For SrZr2PbO6 (P4/mmm), which pressure gives a minimum direct gap of 3.14 eV? A result within 0.01 eV counts. We find out with BLYP in SIESTA. We did not relax the structures with the same method. That step was done with PBE. Only a fixed set of settings can be run: 0, 3, 6, 9 and 12 GPa.

Our first setting is 0 GPa. It gives 3.08 eV. The first run sat at one end of the settings, and the value was too low. There is nowhere to go but the other way. So the next run uses 3 GPa, which gives 3.14 eV. Good, that is within the tolerance. No more runs are needed.